Here we search for the biaxial strain in the (0001) plane that brings the density of Ge (P6_3/mmc) to 5.14 g/cm³ within 0.02 g/cm³, using PBEsol in GPAW. The available settings are -2.4, -1.2, 0, +1.2 and +2.4 %, and no others can be used for a run.

Our first calculation is at 0 %. It gives 5.25 g/cm³.

The value so far is too high. Since stretching a crystal usually lowers its density, the next run uses +1.2 %, which gives 5.15 g/cm³. This matches the target of 5.14 g/cm³ within the tolerance, so the search stops after two runs.